The task: find which of 16 crystals that contain nickel reaches a mean nearest-neighbour distance of 2.35 Å, within 0.02 Å, calculating one candidate at a time with vdW-DF-cx in SIESTA.

Known values of mean atomic mass for the candidates:

```
candidate              mean atomic mass (u)
Co3Ni (P4/mmm)                        58.87
HfNiSn (half-Heusler)                118.63
NiCu3 (Cu3Au type)                    62.33
NiAgAsCl (R3m)                        69.23
Co2Ni2SiGe3 (P1)                      60.15
NiI2 (CdI2 type)                     104.16
TiNiGe (Pnma)                         59.73
TlNiSb2 (P-4m2)                      126.65
AlCoNi (P3m1)                         48.20
NiPtSi2 (Pmn2_1)                      77.49
TiNiP2S6 (C2)                         36.09
Na2NiF6 (Fm-3m)                       24.30
NiRuSi4 (R-3m)                        45.35
NiPb2TeSe2 (P3m1)                    126.44
Ni2PI (P-6m2)                         68.81
MnNi (CsCl type)                      56.82
```

Earlier results for crystals that contain nickel show that those with a higher mean atomic mass mostly have a larger mean nearest-neighbour distance. This guides the choice.

The search starts with TiNiGe: 2.44 Å.

The value is too high, so NiRuSi4 is tried next for its lower mean atomic mass of 45.35 u. It gives 2.37 Å.

Being close enough to 2.35 Å, this crystal ends the search.